Among 11 point defects in crystals that contain lead, I looked for one with a defect formation energy of 6.8 eV to within 0.3 eV. The calculations were done with PBE in VASP 6.6.1, one candidate at a time.

Here is the outward shift of the neighbours of each candidate, as known from earlier calculations:

| candidate | crystal structure | defect | mean outward shift of neighbours (Å) |
|---|---|---|---|
| AgPb | CsCl type | Pb vacancy, cell of 31 atoms | -0.537 |
| Nb6SnPb | Pm-3 | Sn vacancy, cell of 31 atoms | -0.042 |
| NbAlPb2O6 | P4/mmm | O vacancy (next to 2 Al), cell of 29 atoms | 0.253 |
| Pb2SeS | Pmmm | Se vacancy, +0.75% biaxial strain in the (100) plane, cell of 31 atoms | -0.100 |
| Ti2SnPb3O9 | Cmm2 | O vacancy (next to 2 Ti), cell of 29 atoms | 0.158 |
| ZrTi2Pb3O9 | Pmm2 | Zr-on-Pb antisite (site 1 of 2), cell of 30 atoms | -0.160 |
| YMgAuPb | I-4m2 | Mg-on-Pb antisite, −1% biaxial strain in the (001) plane, cell of 32 atoms | -0.007 |
| BaPbSO6 | F-43m | Ba vacancy, cell of 35 atoms | 0.208 |
| Si4PbC5 | R3m | Si vacancy (site 4 of 4), cell of 29 atoms | 0.273 |
| Si4Ge6SnPb | Pm | Ge vacancy (site 6 of 6), cell of 23 atoms | -0.276 |
| Zn3Sn2PbP6 | P-4m2 | P vacancy (site 3 of 3), cell of 23 atoms | 0.047 |

What helps here is that, for point defects in crystals that contain lead, earlier results show a larger outward shift of the neighbours mostly going with a higher defect formation energy. I picked candidates on that basis.

First came the O vacancy in Ti2SnPb3O9. Its defect formation energy came out at 4.7 eV. That is too low, so the next candidate has a larger outward shift of the neighbours: the Si vacancy in Si4PbC5, with 0.273 Å. It gave 7.0 eV. Since that is close enough to 6.8 eV, this crystal is the one the search was meant to find, and the search ends after two runs.